The target was a lattice parameter a of 5.2309 Å, within 0.0800 Å, among 11 crystals of space group Pbam. Calculations used SevenNet-l3i5 in SevenNet 0.13.0, one candidate at a time. The mean atomic mass of each candidate was already known and is listed below.

```
candidate  mean atomic mass (u)
Cd2SnO4                    58.2
Sr2ZrO4                    47.2
Zn2SnO4                    44.8
Na2MgCl4                   30.3
Sr2HfO4                    59.7
Pb3O4                      97.9
Mg2SiO4                    20.1
Zn2SiO4                    31.8
HfCd2O4                    66.8
Ta2O5                      63.1
Mg2SnO4                    33.0
```

The search drew on earlier results for crystals of space group Pbam, in which a higher mean atomic mass mostly coincided with a larger lattice parameter a.

First, Zn2SiO4 was calculated. Its lattice parameter a came out as 5.0058 Å. The result lay below the target. The next candidate, Mg2SnO4, had a higher mean atomic mass (33.0 u) and gave 5.2113 Å. It matched 5.2309 Å within the tolerance, which identified it as the crystal looked for. The search took two runs.